Which biaxial strain in the (001) plane brings the volume per atom of SnSb (rock salt) to 30.0 Å³? We accept anything within 0.1 Å³. To find out, we run r2SCAN in GPAW. The catch is that runs exist for 0, +1, +2 and +3 % and for nothing in between.

Start with +1 %. The value comes out at 29.3 Å³. Right now we are too low. From physics, stretching a crystal usually gives it more volume. So the next run should use +3 %. That run gives 30.3 Å³. Draw a straight line through the last two runs. It hits the target at about +2.4 %. The nearest setting we can use is +2 %, and it gives 29.8 Å³. So no available setting meets the target of 30.0 Å³. The neighbours +2 % and +3 % bracket it. Both results miss the tolerance. The nearer one is +2 %, giving 29.8 Å³. A linear estimate puts the target at about +2.4 %.